**Searching crystals that contain magnesium for a wanted formation energy**

The aim here is to find, among 10 crystals that contain magnesium, one with a formation energy of −0.8208 eV/atom to within 0.0700 eV/atom. Each candidate is calculated in turn using r2SCAN in VASP 6.6.1. The candidates and their known mean atomic mass are as follows.

| candidate | mean atomic mass (u) |
|---|---|
| Mg3Hg2O5 (Immm) | 55.4 |
| Mg2HgTe2S (P3m1) | 89.4 |
| MgZnGe2O4 (Cm) | 37.4 |
| Mg3ZnSi2Sn2O12 (P1) | 31.2 |
| Mg2GaAgSe2S2 (Pmn2_1) | 56.0 |
| SrMgO2 (Pnma) | 36.0 |
| MgCd5S6 (Cm) | 64.9 |
| MgZn2SeS2 (P3m1) | 49.7 |
| MgZnFe2F10 (C2) | 28.0 |
| MgTe (zinc blende) | 76.0 |

The choice is guided by earlier results for crystals that contain magnesium: those whose mean atomic mass is higher mostly have a formation energy that is higher.

Our first calculation, for MgTe, yields −1.0576 eV/atom. Since the result is below the target, the next candidate should have a higher mean atomic mass. We pick Mg2HgTe2S (89.4 u), which gives −0.8449 eV/atom. This is the crystal we were looking for, so the search stops here.